Problem: at which strain along [111] under uniaxial stress does the mean nearest-neighbour distance of CeZrNi4 (F-43m) reach 2.5937 Å, within 0.0005 Å? We answer this with PBEsol calculations in GPAW 26.7.0. Calculations are available only at the following settings: 0, +1, +2 and +3 %.

At 0 %, the first result is 2.6028 Å. Our first choice was an extreme setting, and it produced a value that is too high. Only one side of the range is left to search. Running +2 % gives 2.5964 Å. The linear estimate from the last two runs is about +2.8 %. Taking the nearest setting, +3 %, we find 2.5936 Å. Since this result is within the tolerance of the target, no further run is needed.